Using PBEsol in VASP, we look for the biaxial strain in the (100) plane at which KLiSnN2 (P-4m2) reaches an in-plane stress of 0.6 GPa, allowing 0.1 GPa either way. Only a fixed set of settings is available for runs, namely -1, -0.5, +0.5 and +1 %.

Starting at −1 %, we get −1.3 GPa.

The value so far is too low. Since more stretching needs more tensile stress, the next setting to try is −0.5 %, and it gives −0.6 GPa.

A linear estimate from the last two runs gives about +0.36 %. The nearest setting we can use is +0.5 %, and it gives 0.6 GPa.

That lands within the tolerance, so we are done after three runs.